Finding the biaxial strain in the (110) plane that gives Co2NiS4 (spinel) a chosen density

Suppose we need the density of Co2NiS4 (spinel) to be 5.203 g/cm³, to within 0.010 g/cm³. At which biaxial strain in the (110) plane does that happen? Calculations with PBEsol in VASP 6.6.1 can tell us. In this tutorial, the only settings we can run are -3.6, -2.4, -1.2 and 0 %.

Our first try is at −2.4 %, and it gives 5.350 g/cm³.

So far the value is too high. Since stretching a crystal usually lowers its density, the next setting should lie on the side this points to, so we try −1.2 %. It gives 5.278 g/cm³.

Next, we draw a straight line through the last two points. It meets the target near 0.0 %, so we run at 0 %, the closest setting, and get 5.207 g/cm³.

That is within the tolerance of the target, so the search is finished.